## Strain along [001] under uniaxial stress as a handle on the transverse strain of GaIn2Sb2P (I-4m2)

Here's a search for the strain along [001] under uniaxial stress at which GaIn2Sb2P (I-4m2) has a transverse strain of 0.72 % (tolerance 0.07 %). All runs are PET-OMAD-S, done in UPET. Keep in mind that runs are only possible at -2, -1, +1 and +2 %, so the answer has to be one of those settings.

The first setting tried is -1 %, which gives 0.36 %. As the value is too low and a crystal that is stretched in one direction usually shrinks across it, the search shifts to -2 %. That run gave 0.73 %. This one is inside the tolerance, which ends the search. Between the calculated settings, interpolation puts exactly 0.72 % at around -1.97 %.